A series of PET-OMAD-S calculations with UPET 0.3.1 was used to identify the strain along [11-20] under uniaxial stress at which the volume per atom of ZnGeO3 (R3c) comes to 9.496 Å³, within 0.007 Å³. Calculations are available only at the following settings: -2, -1, 0, +1 and +2 %.

The first setting, 0 %, gives a value of 9.546 Å³.

It is known that stretching a crystal usually gives it more volume. As the value so far was too high, the search moved to -2 %, where the result was 9.477 Å³.

A straight line through the last two runs reaches the target at about -1.4 %. The nearest available setting, -1 %, gives 9.511 Å³.

Although the target of 9.496 Å³ is bracketed by the results at the adjacent settings -2 % and -1 %, neither result lies within the tolerance. Of the two, -1 % comes closest, giving 9.511 Å³. Interpolating linearly between them places the target near -1.4 %.